# The volume per atom of crystals that contain titanium and the search for a target value

Among 10 crystals that contain titanium, the aim was to find one with a volume per atom of 12.4 Å³, within 0.2 Å³. Each candidate was calculated separately with PET-OMat-S in UPET. The mean atomic mass of each candidate was already known and is listed in the following table.

```
candidate            mean atomic mass (u)
Ti4Mn2BeOs (P4/mmm)                 62.57
TiCrMoN3 (P3m1)                     39.64
Zr3TiC4 (Pm-3m)                     46.20
Sr2TiMnO6 (P4/mmm)                  37.40
TiTaSi2 (Cmmm)                      71.25
TiNbCrN3 (P-3m1)                    39.13
Hf2TiNb2N5 (R3m)                    66.07
Ti2AlCu (P4mm)                      46.57
Ca2TiCrO6 (P4/mmm)                  27.60
TiNb2N3 (Immm)                      45.95
```

The choice was guided by earlier results for crystals that contain titanium, in which a higher mean atomic mass was mostly found together with a larger volume per atom. First, TiNbCrN3 was calculated, giving a volume per atom of 9.8 Å³. Because the result was too low, the search turned to a higher mean atomic mass. Ti4Mn2BeOs, with a mean atomic mass of 62.57 u, gave 13.6 Å³. This was too high, so a crystal with a lower mean atomic mass was chosen next: Ti2AlCu, whose mean atomic mass was 46.57 u. It gave 15.3 Å³. Contrary to the rule of thumb, the result for Ti2AlCu was further from the target. So the mean atomic mass was not all that counted, and I carried on with the search. Because the result was too high, the search turned to a lower mean atomic mass. TiNb2N3, with a mean atomic mass of 45.95 u, gave 10.6 Å³. To bring the value up, a candidate with a higher mean atomic mass was needed. The choice was Zr3TiC4, at 46.20 u, and its result was 12.4 Å³. This crystal was therefore the one sought, found after five runs.